Our goal is a formation energy of −1.5412 eV/atom, within 0.1000 eV/atom, among 11 crystals that contain tungsten. We run r2SCAN in VASP on one candidate at a time.

For each candidate, the mean nearest-neighbour distance is known from previous calculations:

```
candidate,mean nearest-neighbour distance (Å)
TiWGe (R3m),2.757
W3Mo (Ama2),2.599
W2Si3Ge (Pm),2.592
WPbO5 (Pm),1.920
ZnCd5W2N8 (P1),2.004
NbW7 (Cmmm),2.742
WO3 (P4/ncc),1.830
Ba2WPbO6 (I4/m),2.148
Ta3W3C5 (Cm),2.163
MgZn3W4N8 (C2/m),2.136
Ba3WSe6 (Fm-3m),2.820
```

Earlier results for crystals that contain tungsten show that those with a larger mean nearest-neighbour distance mostly have a higher formation energy. We use this to guide the choice. We start with Ta3W3C5, which gives −0.2933 eV/atom. We are above the target. The next crystal, WO3, has a smaller mean nearest-neighbour distance (1.830 Å) and gives −2.3066 eV/atom. A linear estimate from the last two results points to a mean nearest-neighbour distance of roughly 1.957 Å. The closest candidate left is WPbO5, at 1.920 Å, which gives −1.5834 eV/atom. This is the crystal we were looking for, so the search stops here.